Finding the biaxial strain in the (001) plane that gives Zr2Hf3O10 (I4/mmm) a wanted mean nearest-neighbour distance

At which biaxial strain in the (001) plane does the mean nearest-neighbour distance of Zr2Hf3O10 (I4/mmm) reach 2.1609 Å, within 0.0030 Å? This is answered with PBEsol calculations in VASP. Possible runs are restricted to the settings -1.5, 0, +1.5 and +3 %.

Starting at 0 %, the value comes out as 2.1783 Å.

So far the result is too high. From physics we know that stretching a crystal usually moves its atoms apart. Following that, the next run is at -1.5 %, which gives 2.1608 Å. The result falls within the tolerance. No further runs are needed.